Target: an ionisation energy of 4.552 eV ± 0.020 eV for GaSb (zinc blende). Setting varied: thickness of a film with (110) faces. Method: revPBE in GPAW. Crystal structures were taken from earlier PBE relaxations. Runs are available only at 4.4, 6.6, 8.8 and 11 Å.

A first calculation at 4.4 Å yields 4.778 eV. The starting run, at the edge of the range, returned a value above the target. This leaves settings on a single side. The run with 8.8 Å follows and yields 4.489 eV.

With the target bracketed by 4.4 Å and 8.8 Å, the setting 6.6 Å between them comes next. It yields 4.540 eV. This meets the target of 4.552 eV within the allowed deviation. No further runs are needed.